At which pressure does the lattice parameter a of GeBi2Te2S2 (I-4m2) reach 5.999 Å, within 0.010 Å? This section answers the question with PET-MAD-S 1.6 calculations in UPET. Calculations are available only at 0, 2, 4, 6 and 8 GPa.

A first calculation at 8 GPa yields 5.771 Å. It is known that pressure usually shortens the lattice parameters. Given a result that is too low, the search continued with 6 GPa, which gave 5.818 Å.

A linear estimate from the last two runs places the target near -1.7 GPa. The closest setting that can be used is 0 GPa, and it yields 5.997 Å. This meets the target 5.999 Å within the tolerance, and no further run is needed.